So, for Al3Ga5Sb4As4 (Cm): which strain along [100] under uniaxial stress brings its density to 5.07 g/cm³, to within 0.01 g/cm³? We'll work it out with LDA, using GPAW 26.7.0. The runs are limited to -1, 0, +1 and +2 %, with nothing in between.

We start at 0 % and get 5.04 g/cm³. The value so far is too low, and we know that stretching a crystal usually lowers its density. That points us to -1 %, which gives 5.07 g/cm³. That's within the tolerance of the target, so we can stop here.